### Setting the minimum direct gap of BaTiO3 (R3m) through the biaxial strain in the (0001) plane

Which biaxial strain in the (0001) plane brings the minimum direct gap of BaTiO3 (R3m) to 2.92 eV? We accept anything within 0.04 eV. To find out, we run WC in ABINIT 10.8.3. Nothing between the listed points is computed. The available settings are -3, -1.5, 0, +1.5 and +3 %.

We start at 0 %. The result is 2.62 eV. We are below the target. To learn which way to move, we run at -3 %. The result is 2.11 eV.

Use the last two points for a linear estimate. That gives about +1.8 %. The available setting nearest to it is +1.5 %, with 2.79 eV. A linear estimate from the last two points puts the target near +2.4 %. We run at +3 %, the closest available setting. That gives 2.93 eV. This meets the target 2.92 eV within the tolerance. No more runs are needed.

All the runs are collected in the table that follows. The order is the order in which they were made.

```
strain (%)  minimum direct gap (eV)
0                              2.62
-3                             2.11
1.5                            2.79
3                              2.93
```